## On the biaxial strain in the (111) plane required for a prescribed volume per atom of InP (zinc blende)

This study seeks the biaxial strain in the (111) plane that brings the volume per atom of InP (zinc blende) to 27.20 Å³, within 0.06 Å³, by means of PET-OMat-S calculations with UPET. The set of settings at which runs were possible comprises -1, 0, +1 and +2 % and no others.

The search starts at 0 % and returns 26.45 Å³. The value obtained so far is too low. Since stretching a crystal usually gives it more volume, the next run used +1 %, which gave 26.84 Å³. A linear estimate from the last two runs gives about +1.9 %. The nearest setting that can be used is +2 %, yielding 27.23 Å³. The result agrees with the target of 27.20 Å³ within the tolerance, which concludes the search.